We sought the biaxial strain in the (001) plane at which the density of MnCoNiPt (Pmmm) reaches 12.00 g/cm³ to within 0.03 g/cm³, using PET-OMat-S calculations in UPET. Runs are available at 0, +1.5, +3 and +4.5 % and at no other settings.

The search started at 0 %, where the value obtained was 12.19 g/cm³. It is known that stretching a crystal usually lowers its density. With the current value too high, the search moved to +3 %, where the result was 11.83 g/cm³. A straight line through the last two points reaches the target at about +1.6 %. The nearest available setting is +1.5 %, which gave 12.00 g/cm³. The result is within the tolerance, and no further runs were needed. In total the search took three runs.